Our goal is an electron affinity of 5.09 eV, within 0.07 eV, and the candidates are 13 films with (010) faces. Each is calculated separately with PBEsol using VASP.

Each candidate's band gap is available from earlier calculations, and the table that follows sets these values side by side.

| candidate | crystal structure | film | band gap (eV) |
|---|---|---|---|
| AlGa2In2P5(010) | Imm2 | 6.0 Å | 0.18 |
| ZnCdO2(010) | Cm | 6.8 Å | 0.91 |
| SnPb2TeSe2(010) | Immm | 13.1 Å | 0.30 |
| MgGeN2(010) | Pna2_1 | 13.2 Å | 2.22 |
| Zn5TeSe3S(010) | Imm2 | 4.0 Å | 1.94 |
| AlGa4InAs2P4(010) | Cm | 11.9 Å | 0.77 |
| AlGa2As2P(010) | Cm | 7.9 Å | 1.03 |
| Si4GeC(010) | Cm | 3.6 Å | 0.80 |
| Cd2SeS(010) | Pmc2_1 | 21.9 Å | 0.92 |
| Ge3TeSeS(010) | Cm | 5.9 Å | 0.51 |
| Ga4InP5(010) | Cm | 5.8 Å | 0.36 |
| In3SbAsP(010) | Imm2 | 4.4 Å | 0.97 |
| CsRbSiI5Br(010) | Imm2 | 4.0 Å | 1.01 |

Among films with (010) faces, a larger band gap has mostly gone together with a smaller electron affinity in earlier results, and the search uses this to decide which candidate to try.

Our first calculation is for MgGeN2(010), and it returns an electron affinity of 3.31 eV. That result is too low, so a crystal with a smaller band gap comes next: Ge3TeSeS(010), whose band gap is 0.51 eV. It gives 4.26 eV. The result falls short of the target. We therefore choose AlGa2In2P5(010), with its smaller band gap of 0.18 eV, and the calculation gives 5.02 eV. With that, the search is over, since this crystal matches the target within the tolerance after three runs.